**Search over share of Se replaced by S for a target Young's modulus of PbSe (rock salt)**

Runs with PBE in Quantum ESPRESSO 7.5 were carried out on PbSe (rock salt) to find the share of Se replaced by S that gives a Young's modulus of 66.76 GPa, within 0.40 GPa. Runs are possible at 0, 25, 50, 75 and 100 % and at no other settings.

A first run was made at 75 %, giving 72.58 GPa. This value is too high, and from a single run the direction of the correction cannot be told, so a second run was made at 25 %. It gave 68.76 GPa. The next run was made further along, at 0 %, because the last step had not gone far enough. It gave 66.80 GPa. With 66.80 GPa at 0 %, the target is reached within the tolerance after three runs.